At which thickness of a film with (010) faces does NbMo (Cmmm) reach a density of states near the Fermi level of 1.13 states/eV per atom, within 0.02 states/eV per atom? I worked this out with PBE calculations in VASP 6.6.1. Only 6.9, 9.2, 11.5 and 13.8 Å are available as settings for these runs.

The run at 9.2 Å came first, with 0.91 states/eV per atom. Since the value was too low and a single run gives no direction, I tried 13.8 Å next and got 0.80 states/eV per atom. Wrong direction. Going to the other side, at 6.9 Å, gave 1.13 states/eV per atom. Since that falls inside the tolerance, no further runs were needed. In total it took three runs.